**A wanted density for W3MoSe6S2 (P3m1), reached by changing the strain along [1-100] under uniaxial stress**

Goal: the strain along [1-100] under uniaxial stress at which the density of W3MoSe6S2 (P3m1) reaches 8.723 g/cm³, within 0.009 g/cm³. Calculations use PBE+D3(BJ) in VASP. The choice is limited to -3, -2, -1 and 0 %. Runs at other settings are not possible.

At 0 %, the first calculation gives 8.551 g/cm³. The value so far is too low. It is known that stretching a crystal usually lowers its density. So the next setting is -2 %. It gives 8.665 g/cm³. The last two points on a straight line give about -3.0 % for the target. The run goes to -3 %, the nearest option, and gives 8.722 g/cm³. This is close enough. The search is complete after three runs.